Objective: the pressure at which CdSe (zinc blende) has a density of 6.057 g/cm³, to within 0.020 g/cm³. Method: PBEsol as implemented in VASP. Calculations are available only at the following settings: 0, 1.5, 3 and 4.5 GPa.

An initial run at 0 GPa gives 5.628 g/cm³.

The current value is too low. Since pressure raises the density, the next run uses 3 GPa and gives 5.920 g/cm³.

A straight line through the last two runs reaches the target at about 4.4 GPa. The nearest available setting, 4.5 GPa, gives 6.050 g/cm³.

With this result inside the tolerance, the search concludes after three runs.